Search among crystals of space group P3m1 for a chosen mean nearest-neighbour distance

We searched 13 crystals of space group P3m1 for one with a mean nearest-neighbour distance of 2.3149 Å, to within 0.0300 Å. Candidates were calculated one after the other with r2SCAN in VASP 6.6.1. For all candidates, the mean atomic mass is already known. The values are given in the following table.

```
candidate      mean atomic mass (u)
CdGeCO                         53.3
Al4Tl4Sb3AsP4                  93.1
Y2AlGaN4                       41.3
B2AsN                          27.6
Ga6As3P2N                      59.9
TiNb2SiC4                      38.7
Y3ScO6                         40.8
CoNi2Pt3Si3                    94.0
Ta2CrMoP4                      79.2
Mg3Hg3Te5Se                   116.0
ZrZnN2                         46.2
MgCd2Te3                      105.3
Al2GaAs3                       58.1
```

Among crystals of space group P3m1, a higher mean atomic mass mostly goes with a larger mean nearest-neighbour distance, according to earlier results. This guides which candidate to try next.

We started with Y3ScO6, which gives 2.2192 Å. This is below the target, so we turned to ZrZnN2, whose mean atomic mass of 46.2 u is higher. Its result is 2.0385 Å. With ZrZnN2, the result went the wrong way, which means the mean atomic mass is not all that counts. We nevertheless continue the search. Since the result is too low, we moved to a higher mean atomic mass and calculated Ta2CrMoP4 (79.2 u), obtaining 2.4383 Å. Fitting a straight line to the last two results gives a mean atomic mass of about 69.0 u for the target. The next candidate is Ga6As3P2N (59.9 u), the nearest one remaining, which gives 2.2942 Å. This crystal satisfies the target of 2.3149 Å, which ends the search.